Target density among crystals of the CsCl type

A density of 15.2 g/cm³, within 0.4 g/cm³, is looked for among 13 crystals of the CsCl type. Candidates are calculated singly with LDA in SIESTA.

For each candidate, the mean atomic mass is known beforehand. These values are listed here.

```
candidate  mean atomic mass (u)
CdAg                      110.1
CoSn                       88.8
TiMo                       71.9
YZn                        77.1
MnPd                       80.7
ZrAg                       99.5
MnSi                       41.5
InW                       149.3
TaCo                      119.9
AlCo                       43.0
TaW                       182.4
YIn                       101.9
TaRu                      141.0
```

Previous calculations on crystals of the CsCl type mostly show a higher density for those with a higher mean atomic mass. The search was guided accordingly.

1. For MnPd, the first candidate, a density of 9.8 g/cm³ is calculated.
2. The result is below the target. TaRu, whose mean atomic mass is higher (141.0 u), is calculated next, and 15.4 g/cm³ is obtained.

With this, the sought crystal is found, and no further candidates were calculated.